Searching crystals of space group P4/mmm for a target mean nearest-neighbour distance

Which of these 9 crystals of space group P4/mmm has a mean nearest-neighbour distance of 2.551 Å, to within 0.010 Å? We find out by calculating candidates one after another with OFR2 in VASP. Each candidate's mean atomic mass is known beforehand and is listed here.

```json
[
  {"candidate": "CsMg4As2P", "mean atomic mass (u)": 51.4},
  {"candidate": "RbMg4As2P", "mean atomic mass (u)": 45.4},
  {"candidate": "TiAl5Cu", "mean atomic mass (u)": 35.2},
  {"candidate": "NaMg4As2P", "mean atomic mass (u)": 37.6},
  {"candidate": "TiAl5Co", "mean atomic mass (u)": 34.5},
  {"candidate": "PdPt", "mean atomic mass (u)": 150.8},
  {"candidate": "Fe2Ni2Ir5Si", "mean atomic mass (u)": 121.8},
  {"candidate": "Zr2TiZn", "mean atomic mass (u)": 73.9},
  {"candidate": "KMg4As2P", "mean atomic mass (u)": 39.6}
]
```

Within crystals of space group P4/mmm, the mean nearest-neighbour distance is mostly larger when the mean atomic mass is higher, based on earlier results. We lean on that here. Our first run is on KMg4As2P, which gives 2.740 Å. The result is above target, so a lower mean atomic mass is called for. TiAl5Co has 34.5 u and comes out at 2.507 Å. Since the value is too low, we try NaMg4As2P, which has a higher mean atomic mass of 37.6 u. Result: 2.721 Å. Too high. Next is TiAl5Cu, whose mean atomic mass is lower at 35.2 u, and it gives 2.552 Å. This is the crystal we were looking for, so the search stops after four runs.